We looked for the pressure that brings the minimum direct gap of Al6AsP5 (P-4m2) to 1.383 eV, with a tolerance of 0.004 eV, using PBE+D3(BJ) in SIESTA 5.4.2. Our choice was restricted to the settings we could actually run, which were 0, 1, 2, 3 and 4 GPa.

At 4 GPa, the result is 1.364 eV. The value from the first run, at the extreme setting, was too low. With only one direction left to go, we moved on to 3 GPa. This run gave 1.385 eV. That lies within the tolerance of the target, so no more runs are needed. An interpolation between the runs puts the exact value of 1.383 eV at about 3.10 GPa.